Aim: find which of 15 crystals that contain silicon has a formation energy of -0.6860 eV/atom, within 0.1000 eV/atom. The formation energy is calculated with PBEsol in VASP 6.6.1, one candidate at a time. The volume per atom of every candidate is known from earlier calculations:

```json
[
  {"candidate": "Mg3Cd5Si4 (P-43m)", "volume per atom (Å³)": 21.05},
  {"candidate": "ZrHf2SiO8 (P-42m)", "volume per atom (Å³)": 10.31},
  {"candidate": "Si7Ge8Sn (Pm)", "volume per atom (Å³)": 22.04},
  {"candidate": "CrCdSi (C2)", "volume per atom (Å³)": 16.44},
  {"candidate": "CoNiSi2 (Pmm2)", "volume per atom (Å³)": 11.09},
  {"candidate": "ZnSiP2 (P4/mmm)", "volume per atom (Å³)": 14.54},
  {"candidate": "Si3GeSn2P8 (Pm)", "volume per atom (Å³)": 23.69},
  {"candidate": "Li3La3Si4 (Amm2)", "volume per atom (Å³)": 22.08},
  {"candidate": "ZrSi2GeO8 (P2/m)", "volume per atom (Å³)": 9.43},
  {"candidate": "CoNiSiS4 (Cm)", "volume per atom (Å³)": 15.47},
  {"candidate": "Pt2Ru2Si3Ge (Pm)", "volume per atom (Å³)": 14.32},
  {"candidate": "SnSiO4 (P-3m1)", "volume per atom (Å³)": 21.96},
  {"candidate": "Na2CdSiO4 (Pmm2)", "volume per atom (Å³)": 10.90},
  {"candidate": "Ca2GaSi (Amm2)", "volume per atom (Å³)": 24.33},
  {"candidate": "Ti3CoSi4 (Pm)", "volume per atom (Å³)": 13.68}
]
```

Earlier results for crystals that contain silicon show a trend. Those with a larger volume per atom mostly have a higher formation energy. This guides the choice of candidates.

The search starts with CrCdSi. Result: 0.1984 eV/atom.

Above the target. Next candidate: Na2CdSiO4, with a smaller volume per atom of 10.90 Å³. Result: -1.6719 eV/atom.

A straight line through the last two results puts the target at a volume per atom of about 13.82 Å³. Of the candidates left, Ti3CoSi4 comes nearest with 13.68 Å³, and it gives -0.6466 eV/atom.

This is the crystal we were looking for. No further candidate is needed.